Calculations with PBE in VASP, performed for one candidate at a time, were used to find which of 13 crystals that contain vanadium has a density of 8.585 g/cm³, within 0.300 g/cm³.

Each candidate's mean atomic mass, known in advance, appears in the table below.

```
candidate   structure  mean atomic mass (u)
Nb3VB4             Pm                 46.61
ZrVCu6           Pmm2                 65.43
La2TiVO6       P4/mmm                 47.26
Ta2NbVN4         Amm2                 70.22
V2O5             Pbam                 25.98
VWN2         P6_3/mmc                 65.70
VWSi4            Amm2                 57.85
LuVN2F2         P-4m2                 48.65
ZrVS8            P422                 39.86
V4Co4Si3Sn      P-43m                 53.54
Nb2V3Mo3         Pmm2                 78.31
VPb2SbO6         Amm2                 68.31
ScVGe2         Pmn2_1                 60.29
```

Earlier results for crystals that contain vanadium show that those with a higher mean atomic mass mostly have a higher density, and this trend guided the choice of candidates. We began with VPb2SbO6, whose density comes out as 5.945 g/cm³. Being too low, the value calls for a higher mean atomic mass. For Nb2V3Mo3, with 78.31 u, the result is 8.404 g/cm³. The search among crystals stopped here, with the sought crystal identified after two runs.